Here we search for the share of Ni replaced by Co that gives Ni3BrCl5 (Cm) a net spin moment per atom of 0.994 μB, within 0.020 μB. Each run is a calculation with r2SCAN0 in VASP 6.6.1. Keep in mind that the structures were first relaxed with rev-vdW-DF2, and only then were the values calculated with another method. The available settings are 0, 33.3, 66.7 and 100 %, and runs can only be done at these values.

We start at 33.3 % and get 0.778 μB.

We are below the target, and one run is not enough to know the direction. So the next run is at 0 %, and it gives 0.667 μB.

A straight line through the last two runs reaches the target at about 98 %. The nearest setting available is 100 %, and it gives 1.000 μB.

This result is within the tolerance, and we are done after three runs.